We look for the thickness of a film with (11-20) faces that brings the mean nearest-neighbour distance of Zn2Cd2SeS3 (R3m) to 2.3852 Å, allowing a tolerance of 0.0020 Å. The calculations use r2SCAN+D4 in the unnamed code. Since calculations could be done at 4, 6, 8 and 10 Å only, the question must be answered among these values.

A first calculation at 6 Å yields 2.3702 Å.

The result lies below the target, and the direction is not yet known, so we add a run at 4 Å. It gives 2.3445 Å.

We moved away from the target, so we reverse and run at 8 Å. The result is 2.3718 Å.

That was in the right direction but fell short, so the next run is at 10 Å, further along, which gives 2.3838 Å.

That is close enough to 2.3852 Å, and the search stops after four runs.

The complete sequence of runs is set out in the following table.

| thickness (Å) | mean nearest-neighbour distance (Å) |
|---|---|
| 6 | 2.3702 |
| 4 | 2.3445 |
| 8 | 2.3718 |
| 10 | 2.3838 |